**ZnS (zinc blende): adjusting the share of Zn replaced by Cd to reach a given lattice parameter a**

Our question concerns ZnS (zinc blende): what share of Zn replaced by Cd brings its lattice parameter a to 5.541 Å, give or take 0.020 Å? To find out, we run LDA calculations in VASP 6.6.1. You are limited to the settings 0, 25, 50, 75 and 100 %, and no runs can be made at values in between.

Our first run is at 0 %, and it comes out at 5.304 Å.

Run one took an extreme setting and fell short. Settings on one side are all that is left. Trying 50 % gives 5.537 Å. This result is within the tolerance, which completes the search.